Progress on finding a wanted minimum direct gap among crystals that contain titanium

We calculate the minimum direct gap of 11 crystals that contain titanium one by one with r2SCANh in VASP until one reaches 5.035 eV within 0.060 eV. The crystal structures come from an earlier relaxation with PBEsol.

For every candidate, the mean atomic mass is known in advance. The table lists it.

```
candidate                  mean atomic mass (u)
HfTiPb2O6 (Amm2)                          73.68
SrTi2PbO6 (I4mm)                          48.65
HfTiPb2O6 (R3m)                           73.68
BaSrTi2O6 (I4mm)                          41.67
ZrTiPb2O6 (P4mm)                          64.95
CaTiO3 (cubic perovskite)                 27.19
TiO2 (P3_221)                             26.62
BaSrTi2O6 (Imm2)                          41.67
ZrTiO4 (Pc)                               33.85
LiLaTi2O6 (Amm2)                          33.76
MgTiO3 (R-3)                              24.03
```

Earlier results for crystals that contain titanium show that those with a higher mean atomic mass mostly have a smaller minimum direct gap, and this guides the choice.

The search begins with LiLaTi2O6. Its minimum direct gap is 4.024 eV.

The result is too low, so we move to a crystal with a lower mean atomic mass: MgTiO3, with 24.03 u. It gives 5.014 eV.

This crystal is the one the search looks for, so it ends here.